The maximum zone-centre phonon frequency without LO shift of Ga2InAs3 (I-4m2) is to be brought to 254 cm⁻¹, within 1 cm⁻¹. The required biaxial strain in the (001) plane is found by runs with PBEsol, done in VASP. Available settings: -1.6, -0.8, 0, +0.8 and +1.6 %. No other settings can be run.

At 0 %, a first value of 250 cm⁻¹ is obtained. Too low a value is obtained. One run does not show the direction. A second run is therefore made at +1.6 %, with 244 cm⁻¹. The last two runs are joined by a straight line. It meets the target at about -1.07 %. At -0.8 %, the nearest setting, 254 cm⁻¹ is found. This lies within the tolerance of the target. The search is finished after three runs.

All runs described above are listed below in the order in which they were made.

```
strain (%)  max. phonon at Γ, no LO shift (cm⁻¹)
0                                            250
1.6                                          244
-0.8                                         254
```